## Tuning the formation energy of In4As3P (Pm) through the share of In replaced by Al

The target for In4As3P (Pm) is a formation energy of -0.3109 eV/atom, within 0.0100 eV/atom. The setting to find is the share of In replaced by Al, and PBEsol calculations in VASP 6.6.1 are used for it. The available settings are 0, 25, 50, 75 and 100 %, and no others.

The first run, at 75 %, gives -0.3760 eV/atom. That is too low. One run alone does not tell which way to go, so the next is at 50 %. It gives -0.3121 eV/atom. That matches -0.3109 eV/atom within the tolerance, so no more runs are needed.